Which strain along [100] under uniaxial stress gives Rb4SiO4 (P-1) a volume per atom of 20.014 Å³, within 0.010 Å³? Runs with r2SCAN in VASP 6.6.1 settle it. The available settings are -3, -2, -1 and 0 %, and no others can be run.

The search starts at 0 %, with a result of 20.091 Å³. -2 % comes next, because stretching a crystal usually gives it more volume and the value so far is too high. It gives 19.916 Å³. A straight line through the two latest runs points to about -0.9 %. The run at -1 %, closest to it, gives 20.014 Å³. That result is close enough to 20.014 Å³. The search stops after three runs.